## Searching crystals of space group P-4m2 for a target shear modulus

Among 11 crystals of space group P-4m2, the question is which has a shear modulus of 8.09 GPa, within 2.00 GPa. To answer it, candidates are calculated in turn with PET-OMat-S+D3(BJ) in UPET. Values of the mean nearest-neighbour distance for all candidates, known from earlier calculations, are given here.

| candidate | mean nearest-neighbour distance (Å) |
|---|---|
| YScN2 | 2.16 |
| AlGaIn2P4 | 2.42 |
| AlGaIn2As4 | 2.52 |
| Zn2SeS | 2.37 |
| CdHgI4 | 2.83 |
| Cd2SeS | 2.57 |
| YInN2 | 2.21 |
| InBN2 | 1.78 |
| ZnHgI4 | 2.74 |
| ScInN2 | 2.12 |
| Hg2SeS | 2.60 |

Within crystals of space group P-4m2, the shear modulus has mostly been lower where the mean nearest-neighbour distance is larger, according to earlier results. This rule, limited to crystals of space group P-4m2, steers the choice of candidates.

First calculated is YScN2, and the result is 36.62 GPa.

That is too high, so the next candidate has a larger mean nearest-neighbour distance: AlGaIn2P4, with 2.42 Å. It gives 36.78 GPa.

The rule of thumb fails for AlGaIn2P4, whose result lies further from the target. Something besides the mean nearest-neighbour distance plays a part, and the search continues. Since the result lies above the target, we turn to a crystal with a larger mean nearest-neighbour distance. This is ZnHgI4, at 2.74 Å, and it gives 6.91 GPa.

With this result the search is complete, and this is the crystal that was looked for.